Al4C3 (R-3m): setting the entropy at 298 K by pressure

The question is which pressure brings the entropy at 298 K of Al4C3 (R-3m) to 11.15 J/(K·mol of atoms), within 0.07 J/(K·mol of atoms). Calculations with PBEsol in VASP answer it. The available settings are 0, 5, 10, 15 and 20 GPa. No others can be run.

The first run, at 0 GPa, gives 12.68 J/(K·mol of atoms).

The first setting lay at the edge of the range. The resulting value was too high. The search could only continue in one direction. It continued with 5 GPa. The value there is 12.13 J/(K·mol of atoms).

Fitting a straight line to the last two points puts the target at about 13.9 GPa. The run at 15 GPa, the nearest option, gives 11.30 J/(K·mol of atoms).

The last step went the right way, but not far enough. The next run goes further, to 20 GPa. It gives 10.96 J/(K·mol of atoms).

No available setting hits 11.15 J/(K·mol of atoms) within the tolerance. The target lies between the results for 15 GPa and 20 GPa. The closest is 15 GPa, with 11.30 J/(K·mol of atoms). Interpolating linearly between 15 GPa and 20 GPa gives about 17.2 GPa.